## Identifying a crystal with the required Young's modulus among crystals of space group P3m1

The aim is to identify which of 8 crystals of space group P3m1 has a Young's modulus of 44.64 GPa, within 8.00 GPa. The Young's modulus is calculated for one candidate at a time, using PET-OMat-S in UPET.

Values of the volume per atom from earlier calculations are available for each candidate and are shown in the table below.

\begin{tabular}{lr}
\hline
candidate & volume per atom (Å³) \\
\hline
ZrVN2 & 10.51 \\
Al3GaIn2P6 & 22.63 \\
TiTa2NbCo8 & 12.53 \\
TiGe3C4 & 12.52 \\
AlGaBAs3 & 20.39 \\
TiSnPbC & 21.45 \\
InCuAuBi & 22.60 \\
Be2CdHgTe4 & 29.27 \\
\hline
\end{tabular}

In earlier results for crystals of space group P3m1, those with a larger volume per atom have mostly shown a lower Young's modulus. The search makes use of this relation when selecting candidates.

The first calculation is carried out for TiGe3C4 and yields a Young's modulus of 241.21 GPa.

As the result is too high, a candidate with a larger volume per atom is taken next. For Al3GaIn2P6 (22.63 Å³), the calculation gives 100.82 GPa.

The value lies above the target. The search therefore moves to Be2CdHgTe4, whose volume per atom of 29.27 Å³ is larger, and obtains 47.65 GPa.

The value agrees with the target of 44.64 GPa within the tolerance, so this crystal is the one being looked for.